Using VASP with r2SCAN, we looked for the biaxial strain in the (100) plane at which PdPtSiGe (P2_1/m) attains a density of 10.706 g/cm³, accepting results within 0.010 g/cm³. Runs are available at -1, -0.5, 0, +0.5 and +1 % and at no other settings.

Our first calculation was done at 0 %. It yields 10.655 g/cm³. The value so far is too low. Since stretching a crystal usually lowers its density, the next run moved to -0.5 %, which gave 10.709 g/cm³. The result falls within the tolerance, so this setting is the one we keep. An interpolation between the runs places a value of exactly 10.706 g/cm³ at roughly -0.472 %.